**Determination of the biaxial strain in the (001) plane at which ScAlN2 (P4/mmm) attains a prescribed maximum zone-centre phonon frequency without LO shift**

The task is to find the biaxial strain in the (001) plane at which the maximum zone-centre phonon frequency without LO shift of ScAlN2 (P4/mmm) reaches 639.0 cm⁻¹, within 1.0 cm⁻¹. This is answered by calculations with PBEsol in VASP. Runs are possible at 0, +1.2, +2.4 and +3.6 %, and at no intermediate or other setting.

At 0 %, the first calculation yields 630.4 cm⁻¹. The first run, at the extreme setting, gave a value that was too low, which leaves only one direction open. The run at +1.2 % comes next and yields 639.2 cm⁻¹. The target is thus met within the tolerance, and the search concludes after two runs.